Searching among crystals that contain silicon for a target band gap

Using HSE06 in VASP, we compute the band gap of 12 crystals that contain silicon one by one until a candidate reaches 1.641 eV within 0.060 eV. The crystal structures come from a prior relaxation with PBE+D3(BJ).

The table below lists the mean atomic mass, which we know in advance for all candidates.

| candidate | structure | mean atomic mass (u) |
|---|---|---|
| CrSiTe3 | R-3 | 93 |
| SiPbP2 | R3m | 74 |
| SiS2 | CdI2 type | 31 |
| SiC | P6_3/mmc | 20 |
| ZrSiSe | P4/nmm | 66 |
| SiSnSe2S2 | P2/m | 61 |
| SiSeS | P3m1 | 46 |
| SiGeP2 | P3m1 | 41 |
| HfSiS | P4/nmm | 80 |
| SiSnSe2S2 | Pm | 61 |
| SiS2 | Pa-3 | 31 |
| SiSn4Se10 | P-3m1 | 86 |

The choice of candidates follows a trend seen in earlier results for crystals that contain silicon. In these, a higher mean atomic mass usually comes with a smaller band gap.

The search begins with SiSn4Se10, which yields 0.869 eV. The value falls short of the target. We therefore choose SiSnSe2S2 (Pm), whose mean atomic mass is lower at 61 u, and obtain 0.811 eV. SiSnSe2S2 (Pm) departs from the expected trend and moves the value away from the target. Other factors than the mean atomic mass play a role, and the search continues. A lower mean atomic mass should raise the result, so we calculate SiS2 (CdI2 type), with 31 u, and find 2.202 eV. From a straight line through the two most recent results, the target corresponds to a mean atomic mass of about 43 u. The closest remaining crystal is SiGeP2 (41 u), with a result of 1.609 eV. This crystal is therefore the one we look for, and the search ends.